# Locating the biaxial strain in the (0001) plane that gives AlGa4As3P2 (R3m) a chosen strain normal to the plane

This brief seeks the biaxial strain in the (0001) plane that brings the strain normal to the plane of AlGa4As3P2 (R3m) to -0.5 % within 0.1 %, using PET-OMAD-S in UPET. Calculations are restricted to -1, -0.5, +0.5 and +1 %, with no values in between.

The first run, at +0.5 %, gives -0.2 %. With the result too high and given that a crystal that is stretched in a plane usually gets thinner across it, the search moves to +1 %: -0.5 %. The result is close enough to the target, and no further runs are needed.